A target quasiparticle mass enhancement among crystals that contain molybdenum

The aim is a quasiparticle mass enhancement of 1.073, within 0.030, among 10 crystals that contain molybdenum. Each candidate gets its own PBEsol+DMFT calculation in w2dynamics. No relaxation was part of these runs. The structures had already been relaxed with r2SCAN. The DMFT results are for the paramagnetic state at 600 K. Earlier calculations already give the maximum lasting d-shell moment of every candidate, listed below.

<table>
<tr><th>candidate</th><th>structure</th><th>max. lasting moment of a d shell (μB)</th></tr>
<tr><td>HfNbMo2N4</td><td>P4/mmm</td><td>0.3</td></tr>
<tr><td>Pd2Mo</td><td>Immm</td><td>0.2</td></tr>
<tr><td>Ba2TiMoO6</td><td>Fm-3m</td><td>1.4</td></tr>
<tr><td>BaMoO3</td><td>cubic perovskite</td><td>0.6</td></tr>
<tr><td>WMoSi4</td><td>P4/nmm</td><td>0.0</td></tr>
<tr><td>AlPtMo6</td><td>Pm-3</td><td>0.0</td></tr>
<tr><td>NbCu6Mo</td><td>P4/mmm</td><td>0.2</td></tr>
<tr><td>WMoN</td><td>Imma</td><td>0.1</td></tr>
<tr><td>BaMo2O6</td><td>P-31m</td><td>0.6</td></tr>
<tr><td>W3Mo</td><td>Cmcm</td><td>0.0</td></tr>
</table>

Previous data on crystals that contain molybdenum link a larger maximum lasting d-shell moment to a larger quasiparticle mass enhancement in most cases, and that steers which candidate comes next.

A first calculation on WMoSi4 returns 1.028. The result lies below the target, so the search moves to a larger maximum lasting d-shell moment. WMoN, at 0.1 μB, gives 1.087. Found it. This crystal meets the tolerance after two runs.